The task is to determine the biaxial strain in the (001) plane that brings the volume per atom of Ga3InAs4 (Amm2) to 25.30 Å³, allowing a deviation of 0.06 Å³. Each run is an r2SCAN calculation in VASP 6.6.1. Consider only 0, +1.5, +3 and +4.5 %, since runs at any other setting are not possible here.

We begin at 0 % and obtain 24.16 Å³.
The value so far is too low. Since stretching a crystal usually gives it more volume, the next setting is +1.5 %. It gives 24.55 Å³.
A linear estimate based on the last two runs gives about +4.4 %. At +4.5 %, the nearest available setting, the result is 25.28 Å³.
With 25.28 Å³ at +4.5 %, the search is complete after three runs.

The following table lists each run in turn, from first to last.

| strain (%) | volume per atom (Å³) |
|---|---|
| 0 | 24.16 |
| 1.5 | 24.55 |
| 4.5 | 25.28 |